# A target band gap among crystals that contain indium

The question is which of 12 crystals that contain indium reaches a band gap of 1.5 eV, with a tolerance of 0.1 eV. HSE06 calculations in VASP test one candidate at a time. Before these calculations, all structures had been relaxed with r2SCAN. The table gives the mean atomic mass, already known, for every candidate.

```
candidate            mean atomic mass (u)
GaIn4As5 (R3m)                       90.4
InAlN2 (I-42d)                       42.5
Al2In2AsP3 (Amm2)                    56.4
Al5In3As4P4 (P1)                     56.4
AlGaIn2N4 (I-4)                      47.8
Al2Ga3In4BSb10 (C2)                  97.5
AlIn3N4 (P-43m)                      53.4
Mg3ScAl3In2O12 (Cm)                  29.5
In5As4P (I-4m2)                      90.5
AlGaInP3 (Imm2)                      50.7
InWO4 (Cmmm)                         60.4
Ga3In2As5 (Cm)                       81.3
```

Earlier results for crystals that contain indium link mean atomic mass and band gap: where the mean atomic mass is higher, the band gap is mostly smaller. This rule guides the search.

First up is InAlN2, with a result of 2.5 eV.

Since the value is too high, InWO4 follows, with its higher mean atomic mass of 60.4 u. The result is 0.0 eV.

A linear estimate puts the target near a mean atomic mass of 49.7 u, so AlGaInP3, the nearest remaining at 50.7 u, comes next. The result is 2.2 eV.

Linear estimate from the last two results: a mean atomic mass of about 53.8 u. The closest remaining candidate is AlIn3N4, at 53.4 u, giving 1.5 eV.

This crystal is the one that was looked for, so the search ends here.